For LaB2ClO4 (P-1), which pressure brings the lattice parameter b to 6.5352 Å? We accept a result within 0.0070 Å. Calculations are done with MACE-MPA-0, using MACE. The available settings are 0, 4, 8 and 12 GPa. No other values can be run.

First run: 8 GPa. Result: 6.5724 Å. So far the value is too high. Physics helps here: pressure usually shortens the lattice parameters. The next run therefore uses 12 GPa and gives 6.5367 Å. This is within the tolerance. The search ends after two runs.